**WMoSe2S2 (P-6m2) with the biaxial strain in the (0001) plane varied to match a required band gap**

The exercise asked at which biaxial strain in the (0001) plane the band gap of WMoSe2S2 (P-6m2) reached 1.26 eV, within 0.01 eV. Calculations with G0W0@PBE in VASP 6.6.1 were used to answer it. Before these calculations, the crystal structures had been relaxed with PBE+D3(BJ). The available settings were -1, -0.5, 0, +0.5 and +1 %, and no calculations were made between or beyond them.

Starting at 0 %, we found 1.23 eV. As the first value was too low and its trend unknown, a second run was made at +0.5 %, which gave 1.22 eV. Drawing a straight line through the last two results, we estimated the target at about -1.50 %. We ran at -1 %, the nearest available setting, and obtained 1.26 eV. This was within the tolerance of the target, and the search ended after three runs.